For Ga8Se5S3 (P3m1), we search for the biaxial strain in the (0001) plane that gives a band gap of 1.41 eV within 0.03 eV. The calculations use r2SCAN+D3(BJ) in VASP. The available settings are -1, 0, +1 and +2 %, and no others.

A first calculation at 0 % gives 1.62 eV.

The value is too high. With only one run we cannot tell the direction, so we try +1 % as well and obtain 1.42 eV. With this value inside the tolerance, no further run is needed.